## Screening of crystals of space group P3m1 for density of states near the Fermi level

Which of 10 crystals of space group P3m1 has a density of states near the Fermi level of 0.17 states/eV per atom, within 0.01 states/eV per atom? The density of states near the Fermi level is calculated for one candidate at a time with LDA in GPAW. The crystal structures were relaxed beforehand with rev-vdW-DF2.

For each candidate the mean atomic mass is known beforehand:

```
candidate,mean atomic mass (u)
NbPtTe2Se2,116.9
SiPI,62.0
Ge2BiSbSe5,96.8
Si4GeC3,27.6
InBSbN,65.3
FeWSeS3,69.1
AlGaB2N4,21.8
AlBPN,20.7
VPtTe2Se2,109.9
TaPtTe2Se2,131.5
```

The choice is guided by earlier results for crystals of space group P3m1, in which the density of states near the Fermi level is mostly higher where the mean atomic mass is higher.

Starting with TaPtTe2Se2, the result is 0.50 states/eV per atom. The value is too high. InBSbN is calculated next, because its mean atomic mass of 65.3 u is lower. The result is 0.30 states/eV per atom. A straight line through the last two results puts the target at a mean atomic mass of about 22.3 u. Of those left, AlGaB2N4 comes nearest (21.8 u) and gives 0.17 states/eV per atom. This crystal is therefore the one sought, and the search ends.